We determine the biaxial strain in its plane for which the minimum direct gap of ScInTe2S (single layer) equals 1.40 eV within 0.01 eV, and we do so by running LAK calculations in VASP. Only the settings -2, -1, 0, +1 and +2 % are open to us for calculations.

We begin with a run at 0 %, which gives 1.47 eV. Because the result is too high and one run gives no direction, we add a run at +2 %, which yields 1.51 eV. The last change takes us the wrong way. We therefore switch to −1 %, on the other side, and obtain 1.44 eV. Drawing a straight line through the last two results, we place the target at about −2.7 %. At −2 %, the nearest setting we can use, the result is 1.41 eV. This lies within the tolerance of the target, so the search ends after four runs.